Calculations with PET-OMAD-S in UPET were used to determine at which pressure the density of ZrCo2Si2 (I4/mmm) came to 7.350 g/cm³, within 0.030 g/cm³. The calculations were restricted to the settings 0, 5, 10, 15 and 20 GPa, and no other values were accessible.

At 0 GPa, the first run gave 6.703 g/cm³. Because pressure raises the density, and the value obtained so far was too low, the appropriate next setting was 10 GPa. It gave 7.041 g/cm³.

Drawing a straight line through the last two results placed the target near 19.1 GPa. The closest setting available was 20 GPa, and it gave 7.330 g/cm³. The search was therefore finished, having reached 7.350 g/cm³ within the tolerance.

The runs were recorded as follows, listed in the order of execution.

| pressure (GPa) | density (g/cm³) |
|---|---|
| 0 | 6.703 |
| 10 | 7.041 |
| 20 | 7.330 |